For WMo6 (Fmmm), runs with r2SCAN+rVV10 in VASP 6.6.1 search for the biaxial strain in the (001) plane that brings the volume per atom to 15.74 Å³, within 0.02 Å³. At settings other than 0, +0.75, +1.5 and +2.25 %, no runs can be done.

With 0 % as the starting point, the value is 15.62 Å³.

So far the result is too low. Because stretching a crystal usually gives it more volume, the search turns to +1.5 %. The run there gives 15.88 Å³.

From the last two results, a straight line suggests roughly +0.69 %. The nearest choice is +0.75 %, which gives 15.75 Å³.

The target of 15.74 Å³ is met within the tolerance, and the search is complete after three runs.

The table gives every run in order of execution.

```
strain (%)  volume per atom (Å³)
0                          15.62
1.5                        15.88
0.75                       15.75
```